Which biaxial strain in the (001) plane gives Mg2TeSe (I-42d) a density of 3.52 g/cm³, within 0.01 g/cm³? Runs with MACE-MPA-0 in MACE settle it. The available settings are -2.4, -1.2, 0, +1.2 and +2.4 %, and no others can be run.

A run at 0 % yields 3.49 g/cm³.

The value so far is too low. Since stretching a crystal usually lowers its density, the next setting is -1.2 %. It gives 3.52 g/cm³. Close enough to the target. Search finished after two runs.